We look for the biaxial strain in the (001) plane at which MnIr (P4/mmm) has an in-plane stress of -14.19 GPa (to within 1.00 GPa), using SevenNet-l3i5 in SevenNet 0.13.0. Runs can be performed at -2.4, -1.2, +1.2 and +2.4 %, but not at any intermediate setting.

At -1.2 %, the first result is -6.29 GPa. So far the value is too high. We know that more stretching needs more tensile stress, so the search continues with -2.4 % and obtains -14.09 GPa. This is within the tolerance, so the search ends here after two runs.